### Finding the share of Au replaced by Ag that gives In3Au4Sn (Pmm2) a chosen lattice parameter c

We want the lattice parameter c of In3Au4Sn (Pmm2) to come to 10.732 Å, within 0.004 Å, and ask which share of Au replaced by Ag achieves this. The answer comes from PET-OMat-S calculations in UPET 0.3.1. We can carry out runs at 0, 6.25, 12.5 and 25 % and at no other settings.

We begin at 0 % and obtain 10.766 Å.

Starting at an end of the range gave a value that was too high. That leaves a single direction to search in, and the next choice is 12.5 %. It yields 10.741 Å.

We moved in the right direction, but too little. The next run, further on at 25 %, gives 10.720 Å.

Between 12.5 % and 25 % the result passes 10.732 Å, but there is no setting in between to try, and neither end lies close enough. We report 12.5 % as the closest, with 10.741 Å. A linear estimate places the target near 17.9 %.